We search for the strain along [001] under uniaxial stress at which the transverse strain of TiC (rock salt) reaches 0.39 % within 0.04 %, computing each run with PBE in SIESTA. Runs are possible only at -2, -1, +1 and +2 %, and the search therefore stays within this set.

We start at +1 % and obtain -0.20 %.

So far the value is too low. We know that a crystal that is stretched in one direction usually shrinks across it. The next run therefore uses -2 % and returns 0.38 %.

The result meets the target of 0.39 % within the tolerance, so the search stops here.